I look for the pressure that gives Se2C (rutile) a volume per atom of 24.1 Å³, within 0.4 Å³. Method: r2SCAN+rVV10, run in the unnamed plane-wave code. Only 0, 1.5, 3, 4.5 and 6 GPa can be computed, so I stay with those.

The first run, at 4.5 GPa, gives 22.5 Å³.
So far the result is too low. I know that pressure lowers the volume per atom. That points to 3 GPa, and there I got 23.8 Å³.
This result is within the tolerance, so no further runs are needed.